Among 14 crystals of four elements, a crystal with an elastic constant C12 of 48.3 GPa, within 2.0 GPa, was sought. Candidates were calculated one after another using Stillinger-Weber in LAMMPS.

The following values of volume per atom, one per candidate, came from earlier calculations.

```
candidate	structure	volume per atom (Å³)
Cd4Hg2Te5Se	P3m1	32.812
ZnHg2Te2S	P3m1	28.764
Cd4Te2SeS	R3m	29.931
Cd3Hg3Se5S	P3m1	27.408
Hg8Te4Se3S	P3m1	30.380
Cd2HgSeS2	I-4m2	25.849
Zn5HgSe3S3	P3m1	22.254
Zn6Te4SeS	P-4m2	25.981
Zn2CdTe2Se	I-4m2	28.131
Zn4CdTe2S3	R3m	24.223
Zn5TeSe2S2	I-4m2	22.864
Zn6CdTe5Se2	R3m	27.384
Zn5HgTe3S3	P3m1	25.014
ZnCd4Te3S2	R3m	28.976
```

For crystals of four elements, earlier results indicated that elastic constant C12 mostly fell as volume per atom rose, with a larger volume per atom giving a lower elastic constant C12. Candidates were chosen accordingly.

The first calculation, for Cd3Hg3Se5S, gave 37.5 GPa. Being too low, the value called for a crystal with a smaller volume per atom. Zn5HgTe3S3, at 25.014 Å³, was chosen and gave 75.4 GPa. The last two results, joined by a straight line, suggested a volume per atom of about 26.726 Å³. The next run was therefore for Zn6CdTe5Se2, at 27.384 Å³, and gave 44.0 GPa. Since the last result fell short of the target, Zn6Te4SeS was tried next, as its volume per atom of 25.981 Å³ was smaller. It gave 46.9 GPa. This crystal met the tolerance, and the search ended with it. In total, four runs were made.